### Screening of films with (001) faces for a given ionisation energy

Which of 11 films with (001) faces has an ionisation energy of 8.36 eV, within 0.10 eV? Candidates are run in turn with PBE0@PBE in GPAW 26.7.0. Structures used here come from an earlier relaxation with PBE. Table of band gaps for all candidates, taken from earlier calculations:

```
candidate    crystal structure              film  band gap (eV)
LaNbO4(001)             I4_1/a             5.9 Å          7.069
TlBr(001)            rock salt             6.8 Å          4.604
SiGe(001)                 C2/m  10.2 Å, H-capped          2.501
RuTe2(001)                Pa-3             6.5 Å          1.622
TaNO(001)               P2_1/c             7.7 Å          3.856
KNaTe(001)                Pnma            14.1 Å          3.193
NbInO4(001)               P2/c            10.4 Å          5.056
Li2CO3(001)               C2/c             5.8 Å          7.367
SiO2(001)             P4_12_12             7.1 Å          6.217
PbS(001)             rock salt             6.0 Å          2.944
SrMoO4(001)             I4_1/a            12.2 Å          6.207
```

In earlier results for films with (001) faces, band gaps and ionisation energies mostly moved in the same direction: a larger band gap, a higher ionisation energy. This trend guides the selection here. The search begins with RuTe2(001), for which the result is 5.70 eV. This is too low, so a crystal with a larger band gap is next: TlBr(001), with 4.604 eV. It gives 6.54 eV. The result is too low. SiO2(001), with a larger band gap (6.217 eV), follows and gives 9.92 eV. Linear estimate from the last two points: band gap about 5.473 eV. The closest remaining candidate is NbInO4(001), at 5.056 eV, which yields 8.39 eV. This is the crystal that was looked for, and the search ends.